**Finding the volume per atom that gives BN (rock salt) a chosen pressure**

For BN (rock salt), the pressure is to reach −12.9 GPa, within 4.0 GPa. The volume per atom needed for this is found with PBE calculations in VASP. Values can be obtained at 3.341, 5.214, 5.375, 5.537, 5.698, 5.743 and 6.305 Å³, but not in between.

A first run is made at 6.305 Å³. The result is −44.3 GPa. The result so far is too low. Since a smaller volume means a higher pressure, the next setting is 5.743 Å³. It gives −22.6 GPa.

A straight line through the last two points crosses the target at about 5.492 Å³. The run at 5.537 Å³, the nearest setting, gives −10.7 GPa. This meets the target of −12.9 GPa within the tolerance. The search is complete.